For TaGaCu4O8 (I-4m2), which pressure gives a density of 7.169 g/cm³, within 0.030 g/cm³? Each run is a PBEsol calculation in the unnamed plane-wave code. The calculations can be done at 0, 2, 4, 6 and 8 GPa and at no other setting.

Start at 0 GPa. Result: 6.530 g/cm³.

Because pressure raises the density and the current value is too low, the next setting to try is 4 GPa. This yields 6.925 g/cm³.

From the last two runs, a straight line puts the target at about 6.5 GPa. At 6 GPa the value is 7.055 g/cm³.

The last two runs define a straight line. It hits the target near 7.8 GPa. The run at 8 GPa, the nearest setting, gives 7.166 g/cm³.

That meets the tolerance, and the search stops after four runs.